## Minimum direct gap of B6O (R-3m) as a function of strain along [0001] under uniaxial stress

This section determines, by LDA calculations in CP2K 2026.2, the strain along [0001] under uniaxial stress that brings the minimum direct gap of B6O (R-3m) to 1.992 eV within 0.005 eV. Crystal structures were relaxed beforehand with r2SCAN. Calculations are available only at the following settings: -4.5, -3, -1.5 and 0 %.

Run 1: at 0 %, result 1.949 eV. With -3 %, the next run gives 2.023 eV. This setting was chosen because the first run, made at the outermost available setting, gave a value below the target, which leaves settings on one side only. The linear estimate based on the last two runs is -1.7 %. At -1.5 %, the nearest setting available, the result is 1.990 eV. The deviation from 1.992 eV is within the tolerance. The search is complete after three runs.